Runs with PBEsol in VASP 6.6.1 are made on 12 crystals that contain magnesium, one candidate at a time, to find one with a minimum direct gap of 3.347 eV to within 0.200 eV. For each candidate, the formation energy from previous calculations is listed below.

| candidate | formation energy (eV/atom) |
|---|---|
| Mg2ZnCdO4 (P4mm) | -1.9463 |
| Mg2HfTiO6 (P4mm) | -2.8986 |
| MgHfZnSnO6 (R3) | -2.4640 |
| Mg4SiGeO8 (F-43m) | -2.6618 |
| Mg4HfGeO8 (P3m1) | -2.6465 |
| SrMgTi2O6 (Fm-3m) | -2.9506 |
| BaMgF4 (R-3m) | -3.4992 |
| MgAg2SiO4 (I-4) | -1.7959 |
| CaMgSi2O6 (R-3) | -2.9092 |
| Mg2PI (R-3m) | -0.8440 |
| MgCd2S3 (Immm) | -0.8374 |
| MgCd5Se4S2 (P3m1) | -0.6828 |

For crystals that contain magnesium, earlier data show a smaller minimum direct gap mostly accompanying a higher formation energy. That trend informs which candidate comes next.

We begin with Mg2ZnCdO4. Its minimum direct gap is calculated as 2.090 eV. As the result is below the target, the next candidate should have a lower formation energy. Mg4SiGeO8, at -2.6618 eV/atom, comes out at 3.904 eV. By a linear estimate the target sits at a formation energy of about -2.4421 eV/atom, so the next candidate is MgHfZnSnO6, with -2.4640 eV/atom, the nearest of those left. Result: 3.163 eV. This crystal meets the target of 3.347 eV, so no further candidates need checking.